The question for TaNbO5 (Pmn2_1) is at which biaxial strain in the (010) plane its strain normal to the plane reaches −0.4 %, within 0.1 %. We are answering it with PBEsol calculations in VASP 6.6.1. Only -1.5, -0.75, +0.75 and +1.5 % are open to us as settings for the runs.

The first run, at +1.5 %, gives −0.7 %.

Our current value is too low, and a crystal that is stretched in a plane usually gets thinner across it. That tells us which side to search, so the next setting was +0.75 %, giving −0.4 %.

This is close enough to the target of −0.4 %, and we stop after two runs.